The aim is to find the pressure at which AlGa2N3 (P3m1) has a band gap of 4.07 eV, to within 0.03 eV. Calculations were performed with HSE06@PBE using GPAW. The crystal structures were relaxed beforehand with PBEsol. Results exist for the settings 0, 4, 8, 12 and 16 GPa only. Intermediate settings were not computed.

The run at 0 GPa, the first of the series, gives 3.69 eV. A value that is too low at the outermost setting leaves only one direction open. This was the outcome of the first run, and the search continued with 8 GPa, which gave 3.99 eV. A linear estimate from the last two results places the target near 10.1 GPa. The closest setting, 12 GPa, gives 4.13 eV. For this entry no available setting is accepted. The target, 4.07 eV, falls between the results at 8 GPa and 12 GPa, two neighbouring settings, and neither is within the tolerance. The closest value, 4.13 eV, comes from 12 GPa. On a straight line between the two results the target corresponds to about 10.3 GPa.